Calculations with VASP at the r2SCAN level are used to find the strain along [1-100] under uniaxial stress at which MoC (WC type) has a uniaxial stress of 5.7 GPa ± 1.0 GPa. Calculations are available only at -2, -1, +1 and +2 %.

Run 1: -2 %, result -12.0 GPa.

+1 % is chosen next. The value so far is too low, and more stretching needs more tensile stress. The run with +1 % gives 5.6 GPa. This value meets the target within the tolerance, and the search is finished after two runs.